Target: a minimum direct gap of 2.916 eV, within 0.200 eV, among 16 crystals that contain silicon. Candidates are run one by one with SCAN in VASP 6.6.1. All crystal structures had first been relaxed with PBE.

Known mean atomic masses of the candidates:

```
candidate,mean atomic mass (u)
SiGeO4 (P2_1/c),27.5
ZnSiN2 (P3m1),30.4
SiO2 (P4_32_12),20.0
MgSiO3 (R3c),20.1
SiSn (zinc blende),73.4
Ga2SiGeO7 (Cm),32.0
TiSi2N4 (I-42d),22.9
Si3Ge7 (R3m),59.3
Si2Ge3 (R3m),54.8
SiGe2SnO8 (P2),35.0
Si2SnO6 (C222),30.1
Mg2SiSnO6 (R3),29.1
SiGeO4 (R-3m),27.5
Si2GeSnO8 (Cmmm),31.3
Si3Sn (R3m),50.7
Si3N4 (I-43d),20.0
```

Earlier results show a pattern for crystals that contain silicon. Those with a higher mean atomic mass mostly have a smaller minimum direct gap, which guides the next pick. The search starts with Si3N4, which gives 4.808 eV. Too high. Next comes SiGe2SnO8, with a higher mean atomic mass of 35.0 u, giving 2.387 eV. A straight line through the last two results puts the target at a mean atomic mass of about 31.7 u. Of those left, Ga2SiGeO7 comes nearest (32.0 u) and gives 3.041 eV. This is the crystal that was sought, and the search ends.